The density of LaSO (Cmce) was to be brought to 5.43 g/cm³, within 0.01 g/cm³, by choice of the biaxial strain in the (001) plane. The runs used PET-OMAD-S in UPET. The set of settings was fixed in advance at -2.25, -1.5, -0.75 and 0 %, so runs could be made at these values only.

At 0 %, the first run gave 5.39 g/cm³.
With the value so far too low, the search moved to the side indicated by the physics, because stretching a crystal usually lowers its density. The run at -0.75 % gave 5.43 g/cm³.
With this the target was reached within the tolerance. The search took two runs in total.